### Search over biaxial strain in the (0001) plane for a target density in BaNa2MgP2O8 (P-3)

Calculations with PBE in VASP were run to find the biaxial strain in the (0001) plane that brings the density of BaNa2MgP2O8 (P-3) to 3.833 g/cm³, within 0.005 g/cm³. Calculations can only be run at -2.25, -1.5, -0.75 and 0 %.

The search begins at 0 %, which gives 3.764 g/cm³. So far the value is too low. Since stretching a crystal usually lowers its density, the next setting lies on the side that corrects this, and −1.5 % gives 3.836 g/cm³. The target of 3.833 g/cm³ is met within the tolerance, and no further runs are needed. For exactly 3.833 g/cm³, interpolation between the runs suggests a setting of about −1.438 %.